The question is at which biaxial strain in the (001) plane the band gap of GeO2 (rutile) reaches 1.17 eV, within 0.02 eV. Calculations with LDA in SIESTA answer it. Relaxation of the structures was done separately, with PBEsol. Runs are available only at the following settings: -1.2, 0, +1.2 and +2.4 %.

At 0 % the result is 1.27 eV. The value is too high. One run gives no direction. The second run, at +1.2 %, yields 1.17 eV. This lies within the tolerance, and the search ends.